Target: an in-plane stress of -3.624 GPa for Ru2B3 (P6_3/mmc), within 0.600 GPa. Variable: biaxial strain in the (0001) plane. Method: r2SCAN in the unnamed code. The set of possible settings is fixed. It consists of -1, -0.5, +0.5 and +1 %.

The search begins at -1 %, with a result of -6.593 GPa. Because more stretching needs more tensile stress and the current value is too low, the next setting to try is -0.5 %. This yields -3.216 GPa. The target was -3.624 GPa. This result is within the tolerance, so the search ends.